**A search of films that contain nitrogen for a chosen ionisation energy**

Calculations with r2SCAN+rVV10 in the unnamed plane-wave code are used, one candidate at a time, to find which of 15 films that contain nitrogen reaches an ionisation energy of 4.1 eV, allowing 0.1 eV. The table below lists the band gap for each candidate, taken from earlier calculations.

```
candidate         crystal structure                    film  band gap (eV)
MgCN2(11-20)               P6_3/mmc                   8.1 Å          3.559
Al2PN(11-20)                   P3m1                   5.2 Å          1.821
NaGe2N3(110)                 Cmc2_1                  15.1 Å          2.610
Al3GaP2N2(11-20)               P3m1                   5.2 Å          1.649
ScInN2(110)                  P4/mmm                   9.1 Å          0.388
SiGeN2O(010)                     Cm                   9.0 Å          2.446
YScInN3(110)                   I4mm                   9.4 Å          1.222
YSc2In2N5(010)                 Imm2                   9.2 Å          1.375
Si2N2O(010)                  Cmc2_1                  11.0 Å          3.665
LaY4N5(11-20)                  R-3m                   3.5 Å          1.011
ZrZnN2(11-20)                  P3m1                   9.8 Å          2.515
AlGa3PN3(010)                    Cm                   5.0 Å          1.682
Al4As3N(10-10)                    –  14 Å, N at the surface          1.385
ScAlN2(010)                  Pna2_1                  13.7 Å          2.983
Y2ScGaN4(11-20)                 R3m                   8.2 Å          0.983
```

Earlier results for films that contain nitrogen point to a tendency for the ionisation energy to be higher when the band gap is larger, and the search makes use of this.

The calculation for SiGeN2O(010), the first candidate, yields an ionisation energy of 6.8 eV. To bring the result down, a crystal with a smaller band gap is needed, and Y2ScGaN4(11-20), with a band gap of 0.983 eV, gives 3.3 eV. A straight line through the last two results puts the target at a band gap of about 1.317 eV. Of the candidates left, YSc2In2N5(010) comes nearest, at 1.375 eV, and gives 4.1 eV. This result lies within the tolerance, and the crystal is the one sought.